Using PBEsol in VASP 6.6.1, runs at several settings of the pressure are made until the density of Ti3NiSi4 (Pm) lies within 0.010 g/cm³ of 4.995 g/cm³. Calculations are available only at 0, 2.5, 5 and 7.5 GPa.

We start at 0 GPa, which gives 4.751 g/cm³. So far the value is too low. The next setting, 5 GPa, is chosen on the side indicated by the fact that pressure raises the density, and it gives 4.920 g/cm³. From a linear estimate through the last two points, the target lies at about 7.2 GPa. The run at the nearest available setting, 7.5 GPa, gives 4.992 g/cm³. At 7.5 GPa, with 4.992 g/cm³, the result lies within the tolerance, and the search ends after three runs.

Each run described above appears in the table below, in the order in which it was made.

| pressure (GPa) | density (g/cm³) |
|---|---|
| 0 | 4.751 |
| 5 | 4.920 |
| 7.5 | 4.992 |